Calculations with PBE0 in VASP are carried out at several settings of strain along [001] under uniaxial stress in order to determine where the minimum direct gap of Al2GaSb3 (I-4m2) reaches 2.015 eV, within 0.008 eV. Prior to these calculations, all structures were relaxed with PBEsol. Runs can be carried out at -1, -0.5, 0, +0.5 and +1 % only.

At 0 %, the starting point, the calculation returns 2.052 eV. Being above the target, this result calls for a second run to show the direction of change. At +0.5 %, the value is 2.089 eV. A linear estimate based on the last two results places the target near -0.50 %. The run is made at the closest available setting, -0.5 %, and yields 2.012 eV. The result matches the target within the tolerance, and the workflow stops after three runs.